Choosing among crystals with the spinel structure to match a set volume per atom

The aim is to find a crystal among 11 crystals with the spinel structure whose volume per atom is 11.016 Å³, accurate to 0.300 Å³. Candidates are run one at a time with AM05 in SIESTA. The table below gives the mean atomic mass of each candidate, which is already known.

| candidate | mean atomic mass (u) |
|---|---|
| LiTi2S4 | 32.99 |
| LiTi2O4 | 23.81 |
| MgIn2O4 | 45.42 |
| NaTi2O4 | 26.10 |
| ZnIn2O4 | 51.29 |
| Ti2CuS4 | 41.07 |
| Mg2SnO4 | 33.05 |
| Li2MoO4 | 24.83 |
| CdAl2O4 | 32.91 |
| ZnAl2O4 | 26.19 |
| Na2MoO4 | 29.42 |

Previous results for crystals with the spinel structure point to a trend: a higher mean atomic mass mostly comes with a larger volume per atom. The search follows this trend.

1. Starting with LiTi2S4, the result is 18.256 Å³.
2. Too high, then, so we look for a lower mean atomic mass and pick LiTi2O4 (23.81 u). The result is 10.522 Å³.
3. The last two results, taken on a straight line, reach the target at a mean atomic mass of approximately 24.40 u. The candidate closest to this value is Li2MoO4 (24.83 u), for which the result is 10.877 Å³.

The result meets the target of 11.016 Å³, so this is the crystal we wanted.